Our question: at what biaxial strain in its plane does the film height of GeSe (single layer) reach 2.61 Å, within 0.01 Å? We answer it with PBE calculations in CP2K. Our choice is limited to -2, -1, 0, +1 and +2 %. Any other setting is outside what we can compute.

Our starting point is 0 %. There the value is 2.63 Å. The result lies above the target. One run gives no direction, so we test -1 %. That gives 2.66 Å. Fit a straight line to the last two points. The target falls at roughly +0.7 %. So we run at +1 %, the nearest setting. We get 2.61 Å. That is within the tolerance, so the search ends.